At which pressure does CoRuSi4 (R-3m) reach a volume per atom of 14.169 Å³, within 0.050 Å³? We determine this by PBE calculations with SIESTA. In this protocol, the allowed settings are fixed to 0, 4, 8 and 16 GPa. Intermediate settings cannot be run.

The starting point is 4 GPa, with a result of 13.815 Å³. Known from physics: pressure lowers the volume per atom. With the current value too low, the search moves to 0 GPa and obtains 14.138 Å³. The result is within the tolerance, which completes the search. In total we made two runs.